Tuning the uniaxial stress of Zn2GaAgSe4 (I-42m) by strain along [110] under uniaxial stress

The aim here is a uniaxial stress of 0.82 GPa for Zn2GaAgSe4 (I-42m), accurate to 0.20 GPa, and the setting to vary is the strain along [110] under uniaxial stress. All runs use PBEsol in the unnamed plane-wave code. We should keep in mind that runs can only be made at the following settings: -2.4, -1.2, +1.2 and +2.4 %.

We begin at −1.2 % and obtain −0.82 GPa.

The value so far is too low. Since more stretching needs more tensile stress, the next setting should lie on the side this indicates, and so we take +2.4 %, which gives 1.56 GPa.

Treating the last two runs as lying on a straight line, the target falls at about +1.3 %. At +1.2 %, the nearest available setting, we find 0.79 GPa.

That meets the tolerance, and we can stop after three runs.

It helps to have the runs side by side, so here they are in the order in which they were performed.

| strain (%) | uniaxial stress (GPa) |
|---|---|
| −1.2 | −0.82 |
| 2.4 | 1.56 |
| 1.2 | 0.79 |